At what biaxial strain in the (001) plane is the band gap of GeSnSeS3 (P1) equal to 1.720 eV, within 0.006 eV? PBEsol calculations in Quantum ESPRESSO give the answer. The search is limited to -1.5, 0, +1.5 and +3 %, as runs at other settings are not possible.

The search starts at +3 %, with a result of 1.780 eV.

Starting at the extreme setting left a value that is too high. Every remaining setting lies on one side. The next run uses 0 % and gives 1.716 eV.

This is within the tolerance of the target, so the search ends.